### How to find the biaxial strain in the (001) plane that gives LuNiBi (half-Heusler) a wanted volume per atom

We want to find the biaxial strain in the (001) plane at which LuNiBi (half-Heusler) has a volume per atom of 21.58 Å³, allowing 0.02 Å³ either way. Each run is a calculation with PBE in VASP 6.6.1. Runs are available at -1.5, -1, -0.5 and 0 % and at no other settings.

Starting at 0 %, the calculation returns 22.06 Å³. The result is too high, and stretching a crystal usually gives it more volume. Following that, we choose -0.5 % for the next run and obtain 21.90 Å³. The straight line through our last two points crosses the target near -1.50 %. Running at -1.5 %, the closest setting, gives 21.57 Å³. This result is close enough to the target, so the search stops after three runs.